Aim: find the thickness of a film with (010) faces at which NbW (Cmmm) has a density of states near the Fermi level of 1.16 states/eV per atom, within 0.02 states/eV per atom, using r2SCAN+rVV10 in VASP. The only available settings are 4.5, 6.8, 9.1 and 11.3 Å.

At 6.8 Å, the first run gives 0.93 states/eV per atom. That is too low, and one run does not show which way to go, so a second run follows at 9.1 Å: 0.80 states/eV per atom. The last step went the wrong way, so the next run is on the other side, at 4.5 Å: 1.16 states/eV per atom. With 1.16 states/eV per atom at 4.5 Å, the target is reached after three runs.